Search among crystals with the half-Heusler structure that contain oxygen for a target lattice parameter a

Among 10 crystals with the half-Heusler structure that contain oxygen, I searched for one with a lattice parameter a within 0.04 Å of 6.63 Å, calculating the candidates one at a time with PBEsol in VASP.

I already had the mean atomic mass for each candidate, as given below.

| candidate | mean atomic mass (u) |
|---|---|
| CeSeO | 78.36 |
| LiAgO | 43.60 |
| CeSO | 62.73 |
| NaAgO | 48.95 |
| LaOF | 57.97 |
| HfSeO | 91.15 |
| TiSeO | 47.61 |
| ZrSeO | 62.06 |
| CsRbO | 78.13 |
| CeTeO | 94.57 |

I relied on a trend seen in earlier results for crystals with the half-Heusler structure that contain oxygen: where the mean atomic mass is higher, the lattice parameter a is mostly larger as well. A first run for HfSeO gives 5.88 Å. The result lies below the target, so the next candidate was CeTeO, with a higher mean atomic mass of 94.57 u. Its result is 6.63 Å. This crystal meets the target of 6.63 Å, and I ended the search here.